# Screening crystals of four elements for a target Young's modulus

Which of 8 crystals of four elements reaches a Young's modulus of 70 GPa, within 6 GPa? To answer this, the Young's modulus is computed with SevenNet-l3i5 in SevenNet for one candidate at a time. For each candidate, the mean nearest-neighbour distance is known from previous calculations. The values are as follows.

| candidate | structure | mean nearest-neighbour distance (Å) |
|---|---|---|
| BaSrZnP2 | Cmc2_1 | 2.751 |
| AlTlCdTe4 | I-4 | 2.736 |
| Ga2InBiO6 | R3 | 2.045 |
| TiNbVSi6 | P2 | 2.524 |
| LuTa2AlO8 | P2 | 1.949 |
| Lu3Al4InO12 | R3 | 1.950 |
| Cd7Te2Se2S3 | Imm2 | 2.646 |
| ZrHfPb2O6 | R3m | 2.130 |

Among crystals of four elements, earlier results show that those with a larger mean nearest-neighbour distance mostly have a lower Young's modulus. This guides the choice of the next candidate.

1. The search starts with Lu3Al4InO12, and the calculation gives 231 GPa.
2. This is too high, so the next candidate should have a larger mean nearest-neighbour distance. The choice is AlTlCdTe4, whose mean nearest-neighbour distance is 2.736 Å, and it gives 29 GPa.
3. Following a straight line through the previous two results, the target should lie at a mean nearest-neighbour distance near 2.576 Å. Of the crystals not yet calculated, TiNbVSi6 (2.524 Å) is closest, giving 169 GPa.
4. Drawing a straight line through the two most recent results places the target near a mean nearest-neighbour distance of 2.674 Å. The nearest remaining crystal is Cd7Te2Se2S3, at 2.646 Å, which yields 38 GPa.

With the results in hand, the search comes to an end without a crystal that fits. Both the guiding rule and the values so far indicate a mean nearest-neighbour distance between 2.524 Å and 2.646 Å for the wanted crystal, but the untried candidates all fall outside that range. The best approach to 70 GPa was Cd7Te2Se2S3's, at 38 GPa.